In this exercise we ask at which pressure the lattice parameter c of AlInSbP (Pmm2) reaches 3.105 Å, within 0.002 Å. We answer it with PET-OMat-S calculations in UPET. For this exercise, a calculation can be done at 0, 0.5, 1, 1.5 and 2 GPa, but not in between or beyond these values.

Run one is at 0 GPa and yields 3.116 Å. So far the result is too high. Here it helps that pressure usually shortens the lattice parameters. Following that, we move to 1 GPa, which gives 3.096 Å. A linear estimate from the last two runs puts the target at roughly 0.55 GPa. The nearest setting we can use is 0.5 GPa, which gives 3.105 Å. This is within the tolerance, so the search ends here.